The task is to find, among 12 crystals that contain titanium, a crystal with a formation energy of −0.6554 eV/atom. The tolerance is 0.1000 eV/atom. The calculations use PBEsol in GPAW, one candidate at a time.

The table below gives the mean nearest-neighbour distance for each candidate. These values come from earlier calculations.

| candidate | structure | mean nearest-neighbour distance (Å) |
|---|---|---|
| BaSr2Ti3O9 | P4/mmm | 2.12 |
| Hf3Ti3Si2C4 | P3m1 | 2.27 |
| ZrTiO4 | Pmn2_1 | 1.89 |
| TiPtGe | half-Heusler | 2.56 |
| TiSnS4 | I-4 | 2.29 |
| Ti2TaNi2Si3 | Pm | 2.39 |
| TiVSiGe | Cm | 2.59 |
| ZrHfTi2Si4 | Pmmm | 2.63 |
| Ti2CN | P-6m2 | 2.04 |
| Y4Ti3SnO14 | R-3m | 2.02 |
| Ti2CO6 | C222 | 1.57 |
| CsLaTi2Se6 | P-6m2 | 2.72 |

Earlier results for crystals that contain titanium show a pattern. Those with a larger mean nearest-neighbour distance mostly have a higher formation energy. This guides our choice among them.

We start with Ti2CN. The calculation gives −1.2232 eV/atom. The result is too low. The search moves to a larger mean nearest-neighbour distance. The next candidate is TiSnS4, at 2.29 Å. It yields −0.6816 eV/atom. The result lies within the tolerance. So this is the crystal sought.